Goal: a volume per atom of 28.16 Å³ for ScGe2SbTe5 (P3m1), within 0.08 Å³, set by biaxial strain in the (0001) plane. All runs are LDA calculations in SIESTA. Only the following settings are available for runs: -2.4, -1.2, 0, +1.2 and +2.4 %.

The search begins at +2.4 %, with a result of 28.78 Å³. Stretching a crystal usually gives it more volume. As the value is too high, +1.2 % is the next setting to try. It gives 28.41 Å³.

A straight line through the last two runs reaches the target near +0.4 %. The nearest available setting, 0 %, gives 28.01 Å³. Look at 0 % and +1.2 %. No other setting lies between them. The target of 28.16 Å³ falls between their results. But both results miss the tolerance. So the search ends with 0 % as the closest, at 28.01 Å³. Drawing a straight line between the two results gives about +0.4 %.